For Y2HfGeO7 (Cm), the pressure is varied until the calculated minimum direct gap equals 2.395 eV within 0.020 eV. All runs use PBE in the unnamed plane-wave code. Calculations are available only at the settings 0, 2.5, 5, 7.5 and 10 GPa.

At 2.5 GPa, the first calculation yields 2.218 eV. This is too low. A single run does not show which way the setting should move, so a second run is made at 5 GPa. It gives 2.273 eV. A linear estimate from the last two results places the target near 10.5 GPa. The closest setting that can be used is 10 GPa, and it yields 2.428 eV. The target lies between the results at 5 GPa and 10 GPa, so the next run is made at 7.5 GPa, between the two. It gives 2.343 eV. No setting satisfies the tolerance in this case. The results for 7.5 GPa and 10 GPa, which are neighbours among the available settings, bracket the target of 2.395 eV without either coming close enough. The best of them is 10 GPa, with 2.428 eV. On a straight line between the two results, the target corresponds to about 9.0 GPa.